Target: a mean nearest-neighbour distance of 2.262 Å, within 0.030 Å, among 12 crystals that contain gallium. Candidates are calculated one at a time with PBEsol in VASP.

The table lists the mean atomic mass of each candidate, known beforehand.

| candidate | structure | mean atomic mass (u) |
|---|---|---|
| Al3GaP2N2 | P3m1 | 30.1 |
| Al5Ga3As5N3 | Cm | 47.5 |
| Ga2InBi2As | I-4m2 | 124.5 |
| Ga2O3 | P3_121 | 37.5 |
| Zn2GaAgS4 | I-4 | 54.6 |
| AlGa3As3P | R3m | 61.5 |
| ScAl3Ga4N8 | Pm | 32.3 |
| ScGaInN3 | Pc | 45.3 |
| MgGaTe2I | P2/m | 95.2 |
| Al2Ga2InAs5 | I-4m2 | 68.3 |
| GaB2Sb3 | Imm2 | 76.1 |
| Ga2O3 | P-4m2 | 37.5 |

Among crystals that contain gallium, a higher mean atomic mass mostly goes with a larger mean nearest-neighbour distance, according to earlier results. The search uses this.

1. The search begins with ScAl3Ga4N8, which gives 1.922 Å.
2. That is too low. Next comes a crystal with a higher mean atomic mass: AlGa3As3P, at 61.5 u. It gives 2.413 Å.
3. The last two results, joined by a straight line, place the target near a mean atomic mass of 52.5 u. Zn2GaAgS4, with 54.6 u, is closest of those left. Result: 2.325 Å.
4. A straight line through the last two results puts the target at a mean atomic mass of about 49.7 u. Nearest among those left: Al5Ga3As5N3 (47.5 u), giving 2.145 Å.

Outcome: no match. Expected mean atomic mass: 47.5 u to 54.6 u, based on results to date and the rule guiding the search. Untried candidates in this interval: none. Closest: Zn2GaAgS4, at 2.325 Å. Total: four runs.